## Finding the biaxial strain in the (001) plane at which Tl4PbTe3 (I4/mcm) reaches a target density

The aim of this numerical experiment is to find the biaxial strain in the (001) plane at which the density of Tl4PbTe3 (I4/mcm) reaches 8.591 g/cm³, within 0.010 g/cm³, using r2SCAN calculations in VASP 6.6.1. Runs are available at 0, +0.75, +1.5 and +2.25 % and at no other setting.

Starting at 0 %, we obtain 8.747 g/cm³.

As the current result is too high and stretching a crystal usually lowers its density, the search continues on the side this indicates, with +1.5 %. That run gives 8.595 g/cm³. That is close enough to the target, so the search stops at this point, having taken two runs.